Using UPET 0.3.1 with PET-OMat-S+D3(BJ), we search for the biaxial strain in the (0001) plane that gives BiSb3Te6 (R3m) a volume per atom of 32.694 Å³, accepting any result within 0.020 Å³ of this value. Within the present set of calculations, the setting can take only the values -0.75, 0, +0.75 and +1.5 %, and values in between are not accessible.

Starting at 0 %, we obtain 32.454 Å³. As the current result is too low and stretching a crystal usually gives it more volume, the search continues on the side this indicates, with +0.75 %. That run gives 32.573 Å³.

The linear estimate from the last two runs places the target at roughly +1.51 %, so the next run is made at +1.5 %, the nearest setting available. It gives 32.692 Å³. The result therefore agrees with the target of 32.694 Å³ within the tolerance, and no further runs are needed.